**The Debye temperature of crystals of space group P-43m that contain phosphorus: locating a target value**

We have 11 crystals of space group P-43m that contain phosphorus. We look for one with a Debye temperature of 578.22 K, within 10.00 K. Each candidate is calculated separately with PET-OMAD-S, using UPET 0.3.1.

The table lists the volume per atom for each candidate. These values come from earlier calculations.

```json
[
  {"candidate": "Al4Sb3P", "volume per atom (Å³)": 26.679},
  {"candidate": "B4Sb3P", "volume per atom (Å³)": 15.999},
  {"candidate": "Al3BP4", "volume per atom (Å³)": 17.987},
  {"candidate": "GaIn3P4", "volume per atom (Å³)": 24.019},
  {"candidate": "Ga4P3N", "volume per atom (Å³)": 17.599},
  {"candidate": "In4BiP3", "volume per atom (Å³)": 28.131},
  {"candidate": "Ga4As3P", "volume per atom (Å³)": 22.021},
  {"candidate": "Al3GaP4", "volume per atom (Å³)": 20.379},
  {"candidate": "In4P3N", "volume per atom (Å³)": 22.599},
  {"candidate": "GaB3P4", "volume per atom (Å³)": 13.475},
  {"candidate": "Ga4AsP3", "volume per atom (Å³)": 20.724}
]
```

Earlier results for crystals of space group P-43m that contain phosphorus show that those with a larger volume per atom mostly have a lower Debye temperature. We use this to choose the next candidate.

We start with GaB3P4. The result is 725.65 K. We are too high. A crystal with a larger volume per atom should help. Al3BP4 has 17.987 Å³ and gives 574.50 K. This crystal meets the target of 578.22 K. We stop after two runs.